# Searching crystals of space group Cm that contain phosphorus for a chosen density

The aim is to find, among 14 crystals of space group Cm that contain phosphorus, a crystal with a density of 8.45 g/cm³, allowing 0.20 g/cm³. Calculations with PET-OMat-S in UPET are done for one candidate after another. We start from the mean atomic mass of the candidates, which is known and listed here.

\begin{tabular}{lr}
\hline
candidate & mean atomic mass (u) \\
\hline
Au4AsP5 & 101.8 \\
Al5BP6 & 27.6 \\
AlGa5As3P3 & 57.8 \\
Al6SbAsP4 & 40.2 \\
AlGa2InP4 & 50.6 \\
InB2PN2 & 32.6 \\
Ga4In4As3P5 & 69.9 \\
Al3GaAsP3 & 39.8 \\
Al3GaSbAs2P & 56.7 \\
Ta2Nb2AsP3 & 89.4 \\
AlIn4AuAs5P & 90.7 \\
Al2Sb6PN7 & 57.1 \\
AlGa5P6 & 46.8 \\
AlIn2BP4 & 48.9 \\
\hline
\end{tabular}

For crystals of space group Cm that contain phosphorus, earlier results indicate that the density is mostly higher where the mean atomic mass is higher. This relation helps in choosing which candidate to try.

A first calculation on AlGa5As3P3 yields 4.31 g/cm³.

Since the value is too low, we move to a crystal with a higher mean atomic mass, namely AlIn4AuAs5P at 90.7 u. Its result is 5.53 g/cm³.

This is too low, so a crystal with a higher mean atomic mass is chosen next: Au4AsP5, with a mean atomic mass of 101.8 u. It gives 8.49 g/cm³.

The search thus ends with this crystal, which matches the target of 8.45 g/cm³ within the tolerance. In total it took three runs.